Search of crystals that contain phosphorus for a given volume per atom

Which of 13 crystals that contain phosphorus has a volume per atom of 19.54 Å³, within 0.70 Å³? The volume per atom is calculated with PBE in VASP, one candidate at a time. The candidates, with their known mean atomic mass:

```
candidate      structure  mean atomic mass (u)
GaIn5Sb3AsP2          Pm                    95
TaNbAsP             Pmm2                    95
Al2Ga2PN3           Fmm2                    33
Nb5P6           P6_3/mcm                    59
Mo3P               I-42m                    80
LaNi2P2           I4/mmm                    64
TaNbAsP           Pmn2_1                    95
Al3Ga2Sb2As2P         Cm                    64
La6Cr6P17           Fmm2                    58
In2SbP              Pmm2                    96
MgMo2P2O10            P1                    29
In2AsP             P-4m2                    84
PbSbPO6             P312                    51
```

Earlier results for crystals that contain phosphorus show that a higher mean atomic mass mostly goes with a larger volume per atom. This guides the choice among the candidates. Al3Ga2Sb2As2P comes first and gives 25.48 Å³. Too high. Next is PbSbPO6, whose mean atomic mass is lower at 51 u, giving 13.38 Å³. By a straight line through the last two results, the target lies at a mean atomic mass of about 58 u. La6Cr6P17 (58 u) is nearest and yields 19.80 Å³. This crystal meets the target 19.54 Å³ within the tolerance and ends the search after three runs.